We seek, among 11 crystals of space group C2/m, a crystal whose band gap equals 1.059 eV to within 0.200 eV. Each candidate is computed in turn with HSE06@PBE in GPAW. All structures had previously been relaxed at the r2SCAN level. Below, the candidates are listed with their known mean atomic mass.

| candidate | mean atomic mass (u) |
|---|---|
| RbAuI3 | 132.6 |
| LaCO | 55.6 |
| MgZn4O5 | 36.6 |
| Pb3TeSe2 | 151.2 |
| Pb4TeSe2S | 143.3 |
| MgZnSiO4 | 26.0 |
| Pb5SeS4 | 124.3 |
| LaLuO3 | 72.4 |
| HfO2 | 70.2 |
| MoPb2O5 | 73.8 |
| Mg5ZnS6 | 31.6 |

The choice of candidates relies on a trend from earlier results for crystals of space group C2/m: a higher mean atomic mass mostly goes with a smaller band gap.

First in line is LaCO, with a band gap of 4.684 eV.

A higher mean atomic mass is needed, and RbAuI3 (132.6 u) is calculated next, returning 1.190 eV.

Matching the target of 1.059 eV, this crystal is the one sought, found after two runs.